# Search over biaxial strain in the (001) plane for the mean nearest-neighbour distance of YInAg4 (F-43m)

The question is which biaxial strain in the (001) plane brings the mean nearest-neighbour distance of YInAg4 (F-43m) to 2.831 Å, within 0.002 Å. It is answered with LDA in VASP. Values are available at -1.5, -1, -0.5 and 0 %. Other settings have no entries.

Run 1 is at -0.5 %. The result is 2.848 Å. Because stretching a crystal usually moves its atoms apart, a value that is too high calls for a move to -1.5 %. The run with -1.5 % gives 2.817 Å. By a straight line through the last two points, the target lies at about -1.05 %. Nearest setting: -1 %. Result: 2.832 Å. This is within the tolerance. The search ends here.